The task was to find the biaxial strain in the (001) plane at which the density of Ge (diamond) reached 5.26 g/cm³, within 0.01 g/cm³. This was determined with PET-OMAD-S calculations in UPET. The available runs covered -1, -0.5, 0, +0.5 and +1 %, and nothing in between or beyond.

The starting point was 0 %. The result was 5.29 g/cm³.

It was known that stretching a crystal usually lowers its density. As the current value was too high, the search moved to +0.5 %, which gave 5.26 g/cm³.

The result met the target of 5.26 g/cm³ within the tolerance, so no further runs were made.